## Setting the volume per atom of YSi2 (P6/mmm) through the choice of biaxial strain in the (0001) plane

Calculations with LDA in CP2K determine at which biaxial strain in the (0001) plane the volume per atom of YSi2 (P6/mmm) reaches 18.732 Å³ within 0.030 Å³. Calculations are available only at 0, +1, +2 and +3 %.

At +2 %, the first run yields 18.506 Å³. +3 % is chosen next because the value is too low and stretching a crystal usually gives it more volume. It gives 18.728 Å³. This meets the target within tolerance, which ends the search.